**Identification of a crystal with a given band gap among crystals of space group Cmcm**

Among 13 crystals of space group Cmcm, one with a band gap of 7.13 eV, within 0.20 eV, was sought. The band gap was calculated for one candidate at a time with GPAW at the HSE06@PBE level. All structures had been relaxed previously, using PBE. Known values of the mean atomic mass for the candidates are listed as follows.

| candidate | mean atomic mass (u) |
|---|---|
| MgSeO4 | 27.9 |
| RbNaSe | 62.5 |
| NaTaO3 | 50.4 |
| CaLiF3 | 20.8 |
| CsAu2Cl3 | 105.5 |
| LiTaO3 | 47.2 |
| AlCl3 | 33.3 |
| Li4SiO4 | 13.3 |
| KTaO3 | 53.6 |
| Al2SiO5 | 20.3 |
| Hf3GeO8 | 61.3 |
| LiNbO3 | 29.6 |
| Lu3NbO7 | 66.3 |

The selection is guided by earlier results for crystals of space group Cmcm, in which a higher mean atomic mass mostly went with a smaller band gap.

NaTaO3 was calculated first, yielding a band gap of 5.68 eV.

Since the last result was too low, a candidate with a lower mean atomic mass was taken. For LiNbO3 (29.6 u), 5.29 eV was obtained.

The result for LiNbO3 moved away from the target, contrary to the rule of thumb. The mean atomic mass is therefore not the only factor, and the search was continued. A result below the target was obtained, so Li4SiO4 was selected, having a lower mean atomic mass of 13.3 u. The calculation gave 7.06 eV.

This crystal meets the tolerance and is recorded as the result of the search, which required three runs.